Volume per atom of TiTaSiGe (Pmmm) as a function of biaxial strain in the (001) plane

We search for the biaxial strain in the (001) plane that brings the volume per atom of TiTaSiGe (Pmmm) to 15.559 Å³ ± 0.030 Å³, using r2SCAN in VASP. Only -2, -1, 0, +1 and +2 % can be used as settings for the runs.

The first run, at 0 %, gives 15.720 Å³.

The value so far is too high. Since stretching a crystal usually gives it more volume, the next run uses -1 %, which gives 15.554 Å³. That matches the target of 15.559 Å³ within the tolerance, and the search stops here.